The question is which biaxial strain in the (0001) plane brings the volume per atom of Ru4Mo (P-6m2) to 14.37 Å³, within 0.04 Å³. Calculations with PET-OMat-S in UPET 0.3.1 answer it. Runs are possible only at -2, -1, 0, +1 and +2 %.

The search starts at 0 %. The result is 14.16 Å³. The value so far is too low. It is known that stretching a crystal usually gives it more volume. This points to +1 %. The run there gave 14.35 Å³. This meets the target of 14.37 Å³ within the tolerance. The search stops after two runs.